A search among crystals that contain calcium for a target elastic constant C12

This section searches 13 crystals that contain calcium for one whose elastic constant C12 equals 23 GPa, allowing a deviation of 2 GPa. Each candidate is calculated separately in CP2K with PBE.

Values of the formation energy, obtained in earlier calculations, are available for all candidates and are given below.

```json
[
  {"candidate": "CaS", "structure": "rock salt", "formation energy (eV/atom)": -2.1452},
  {"candidate": "BaCa2AsP", "structure": "P4mm", "formation energy (eV/atom)": -1.0668},
  {"candidate": "SrCaO2", "structure": "P-6m2", "formation energy (eV/atom)": -2.6951},
  {"candidate": "RbCaInP2", "structure": "P-4m2", "formation energy (eV/atom)": -0.5585},
  {"candidate": "K2CaIN", "structure": "P4/mmm", "formation energy (eV/atom)": -0.5580},
  {"candidate": "CaB6", "structure": "Pm-3m", "formation energy (eV/atom)": -0.4065},
  {"candidate": "Ca2PbCl6", "structure": "P-3m1", "formation energy (eV/atom)": -2.0241},
  {"candidate": "Ca2PbBr6", "structure": "P-3m1", "formation energy (eV/atom)": -1.7424},
  {"candidate": "CaZrS3", "structure": "R32", "formation energy (eV/atom)": -1.7496},
  {"candidate": "CaY2Se4", "structure": "spinel", "formation energy (eV/atom)": -1.9144},
  {"candidate": "CaHfS3", "structure": "R32", "formation energy (eV/atom)": -1.7833},
  {"candidate": "CaNbO3", "structure": "cubic perovskite", "formation energy (eV/atom)": -2.7210},
  {"candidate": "CaAg2IN", "structure": "P4/mmm", "formation energy (eV/atom)": -0.2243}
]
```

Among crystals that contain calcium, a higher formation energy has generally been found to accompany a lower elastic constant C12 in earlier results. The selection of candidates is guided accordingly.

1. As the first candidate, CaNbO3 is calculated, yielding an elastic constant C12 of 89 GPa.
2. This value is too high, so a crystal with a higher formation energy is considered next: K2CaIN, whose formation energy is −0.5580 eV/atom. It gives 5 GPa.
3. Linear estimation from the two latest results indicates a formation energy of about −1.0215 eV/atom. Of those remaining, BaCa2AsP (−1.0668 eV/atom) is the nearest, and it gives 10 GPa.
4. The straight line defined by the last two results reaches the target at a formation energy of approximately −2.3897 eV/atom. The next calculation is therefore made for CaS, whose formation energy of −2.1452 eV/atom is closest, and gives 23 GPa.

With this result, the crystal sought has been found, the target of 23 GPa having been met after four runs.